Tuning the density of MnSnO3 (R-3) by varying the pressure

To find the pressure at which MnSnO3 (R-3) has a density of 6.19 g/cm³ (within 0.02 g/cm³), I ran rigid-ion Morse calculations in LAMMPS. Only 0, 3, 6, 9 and 12 GPa are available as settings for the runs.

The first run, at 0 GPa, gives 6.05 g/cm³. So far the value is too low. The next setting follows from the fact that pressure raises the density, which points to 3 GPa. Its result is 6.18 g/cm³. With this result inside the tolerance, the search is complete after two runs.